Target maximum zone-centre phonon frequency without LO shift among crystals of three elements

The question here is which of the 12 crystals of three elements comes to a maximum zone-centre phonon frequency without LO shift of 958.61 cm⁻¹, to within 20.00 cm⁻¹. Calculations are done one candidate at a time, with PBEsol in the unnamed code. Earlier calculations give the following values of mean nearest-neighbour distance for the candidates:

| candidate | mean nearest-neighbour distance (Å) |
|---|---|
| BaMgSi3 (I-4m2) | 2.7785 |
| In3CuAg (P3m1) | 2.7738 |
| Ta2WN3 (Amm2) | 2.1993 |
| NiIrSn4 (P4/mmm) | 2.6988 |
| MnNi2Ge (Heusler) | 2.4752 |
| GeSb2O6 (R3) | 1.9801 |
| PtIrSi (half-Heusler) | 2.4341 |
| TiVSi (P4/nmm) | 2.4558 |
| VTlO3 (Pbcm) | 1.9058 |
| AlInC (half-Heusler) | 2.5042 |
| La3ScO (Pm-3m) | 2.7263 |
| Sn2Sb2O7 (Fd-3m) | 2.1199 |

Earlier results for crystals of three elements show that those with a larger mean nearest-neighbour distance mostly have a lower maximum zone-centre phonon frequency without LO shift, and this guided the choice of candidates.

First candidate: TiVSi, 438.88 cm⁻¹. The value is below the target, so VTlO3 is chosen for its smaller mean nearest-neighbour distance of 1.9058 Å. Its result is 957.88 cm⁻¹. This crystal is therefore the one sought, and the search ends here.